## Matching a band gap specification within crystals of space group P6_3/mmc that contain phosphorus

Using FLEUR MaX-R8.1 with LDA, 10 crystals of space group P6_3/mmc that contain phosphorus are screened one at a time for a band gap of 0.37 eV, within 0.02 eV. Before these calculations, all structures were relaxed using PBEsol. Each candidate's mean atomic mass is available beforehand, as listed here.

```
candidate  mean atomic mass (u)
Na3P                       25.0
BaAgP                      92.1
SrIn2P2                    75.8
BaLiP                      58.4
K3P                        37.1
BaHgP                     123.0
Li2AuP                     60.5
AlP                        29.0
BaInP                      94.4
Li3P                       12.9
```

Guided by earlier results for crystals of space group P6_3/mmc that contain phosphorus, where a higher mean atomic mass mostly came with a smaller band gap, the search picks candidates accordingly. A first calculation for Li3P returns 0.59 eV. That is too high, so a crystal with a higher mean atomic mass is next: K3P, with a mean atomic mass of 37.1 u. It gives 0.15 eV. Linear estimate from the last two results: a mean atomic mass of about 25.0 u. The closest candidate left is Na3P, at 25.0 u, which yields 0.37 eV. Na3P meets the target with 0.37 eV, after three runs.